## ZnPd (P4/mmm): uniaxial stress as a function of strain along [100] under uniaxial stress

Calculations with PBE, performed in GPAW, were used to establish at which strain along [100] under uniaxial stress the uniaxial stress of ZnPd (P4/mmm) came to −3.030 GPa within a tolerance of 0.300 GPa. Runs were possible only at the following settings: -2, -1, +1 and +2 %.

The search began at +1 %, where the result was 1.286 GPa.

The current value was too high, and because more stretching needs more tensile stress, the search turned to the side this implied. At −2 % the result was −2.980 GPa.

This value satisfied the tolerance set for the target, and the search finished after two runs in total.